For MnSnPN (P3m1), the strain along [1-100] under uniaxial stress required to bring the volume per atom to 16.141 Å³, within 0.008 Å³, was established by a series of PBEsol calculations with VASP 6.6.1. The search is limited to the values -1, -0.5, 0, +0.5 and +1 %, at which calculations can be performed.

At 0 %, a value of 16.050 Å³ was obtained. The value obtained so far was too low. Since stretching a crystal usually gives it more volume, the search moved to +0.5 %, which gave 16.091 Å³. A linear estimate based on the last two results places the target near +1.11 %. The closest available setting is +1 %, at which 16.138 Å³ was obtained. The target of 16.141 Å³ is thus met within the tolerance, and the search was concluded after three runs.